We want to find the biaxial strain in the (001) plane at which Ge4TeSe2S (Pm) has a band gap of 0.438 eV, with a tolerance of 0.030 eV. To do this, we run r2SCAN+rVV10 calculations in VASP at several settings. The structures themselves come from an earlier relaxation with rev-vdW-DF2, not from the method used for the properties. The available settings are -1, 0, +1 and +2 %. Any answer therefore has to be one of these values.

We begin at 0 % and obtain 0.644 eV. The result lies above the target, but from a single run the right direction is unknown. A run at −1 % gives 0.421 eV. The value is within the tolerance, which completes the search after two runs.